### Searching crystals that contain sodium for a target effective electron mass

The aim was to find, among 10 crystals that contain sodium, a crystal whose effective electron mass equals 0.507 mₑ to within 0.008 mₑ. Each candidate was calculated in turn using r2SCAN in the unnamed code.

The band gap of each candidate, as obtained in earlier calculations, appears in the table below.

```
candidate    structure  band gap (eV)
NaLuSeS         I4_1md          2.318
Na3ClF2           C2/m          5.731
K3Na2Br5        I4/mmm          4.802
Na3ClF2           C2/c          5.806
K2Na2H4SeS3         Cm          3.485
NaBiO2            R-3m          1.299
NaBiO3            C2/m          1.622
Na4Zn4AsP3       P-43m          0.886
NaLiS2        P6_3/mmc          1.664
NaLiSe2           P3m1          0.709
```

Among crystals that contain sodium, earlier results show that a larger band gap generally goes with a larger effective electron mass. This trend guided the choice of candidates.

For the first candidate, NaLiSe2, the calculation gave 0.313 mₑ. With the result below the target, the search moved to K2Na2H4SeS3, whose band gap is larger at 3.485 eV, and obtained 0.371 mₑ. Since the value was too low, K3Na2Br5 was calculated next, its band gap of 4.802 eV being larger. The result was 0.378 mₑ. The result lies below the target. The next candidate, Na3ClF2 (C2/c), has a larger band gap (5.806 eV) and gave 0.503 mₑ. This crystal thus satisfies the target of 0.507 mₑ and concludes the search.